Calculations with PBEsol in VASP were used to establish at which biaxial strain in the (11-20) plane the mean nearest-neighbour distance of Hf2Si3C5 (P3m1) comes to 1.973 Å, with a tolerance of 0.002 Å. Runs can be carried out at 0, +1, +2 and +3 % and at no other settings.

The first setting tested was 0 %, giving 1.952 Å.

As the result is too low and stretching a crystal usually moves its atoms apart, the search was moved accordingly. With +2 %, 1.973 Å was obtained.

The required value of 1.973 Å is reproduced within the tolerance. No further settings were tried.